# Finding the strain along [010] under uniaxial stress that gives TaNbO5 (P2/m) the wanted minimum direct gap

Task: find the strain along [010] under uniaxial stress at which the minimum direct gap of TaNbO5 (P2/m) reaches 2.640 eV, within 0.006 eV. Each trial is a PBEsol calculation in SIESTA 5.4.2. The settings that can be run are -2.25, -1.5, -0.75 and 0 %, and nothing in between.

A first calculation at 0 % yields 2.562 eV.

Since the starting setting was an extreme one and its result came out too low, the search can only move in one direction. Trying -1.5 % gives 2.643 eV.

That is close enough to 2.640 eV to lie within the tolerance, so the search stops after two runs.

Exactly 2.640 eV corresponds, by interpolation between the runs, to about -1.444 %.